Here is a search problem. For LiNbF6 (R-3), at which biaxial strain in the (0001) plane does the band gap come to 8.20 eV within 0.01 eV? The runs use HSE06@PBE in GPAW. The structures used here were relaxed beforehand with PBEsol. The available settings are limited to -3, -2, -1 and 0 %.

Our first try is at -2 %, and it comes out at 8.16 eV.

Since the result is too low and one point says nothing about the trend, we also try -1 %. This gives 8.14 eV.

That step was in the wrong direction, so we try -3 % instead. It gives 8.20 eV.

That is within the tolerance of the target, so no further runs are needed.

The runs described above are summarised below, from first to last.

```
strain (%)	band gap (eV)
-2	8.16
-1	8.14
-3	8.20
```